## Matching a lattice parameter c within crystals of space group Pna2_1

The goal is to find, among 12 crystals of space group Pna2_1, one with a lattice parameter c of 4.99 Å ± 0.07 Å. Each candidate is calculated with SevenNet-l3i5 in SevenNet. The mean atomic mass of each candidate is already known:

<table>
<tr><th>candidate</th><th>mean atomic mass (u)</th></tr>
<tr><td>InCuO2</td><td>52.6</td></tr>
<tr><td>MgGeAs2</td><td>61.7</td></tr>
<tr><td>CsAlSiO4</td><td>36.0</td></tr>
<tr><td>InAgS2</td><td>71.7</td></tr>
<tr><td>ZnSiN2</td><td>30.4</td></tr>
<tr><td>MgSiAs2</td><td>50.6</td></tr>
<tr><td>LiInS2</td><td>46.5</td></tr>
<tr><td>NaInS2</td><td>50.5</td></tr>
<tr><td>MgGeP2</td><td>39.7</td></tr>
<tr><td>ZnSnN2</td><td>53.0</td></tr>
<tr><td>LiAlO2</td><td>16.5</td></tr>
<tr><td>MgSiN2</td><td>20.1</td></tr>
</table>

Previous results for crystals of space group Pna2_1 show mean atomic mass and lattice parameter c rising together in most cases, with a higher mean atomic mass usually paired with a larger lattice parameter c. This guides the selection.

For MgSiAs2, the first candidate, the calculated lattice parameter c is 6.63 Å. Too high. The next candidate, LiAlO2, has a lower mean atomic mass of 16.5 u and gives 4.96 Å. This crystal matches the target of 4.99 Å, and the search ends after two runs.